### K2Au3 (Immm): solving for the biaxial strain in the (001) plane that yields a given density

Goal of this workflow: a density of 7.97 g/cm³ (within 0.02 g/cm³) for K2Au3 (Immm), reached by adjusting the biaxial strain in the (001) plane. Each run is an r2SCAN calculation in VASP. Calculations are possible at 0, +1.2, +2.4 and +3.6 %, and at no other settings.

To begin, we calculate at 0 %. The result is 8.21 g/cm³. Running +2.4 % next gives 7.97 g/cm³. This setting was chosen because the value was too high and stretching a crystal usually lowers its density. That is close enough to 7.97 g/cm³, and the search ends after two runs.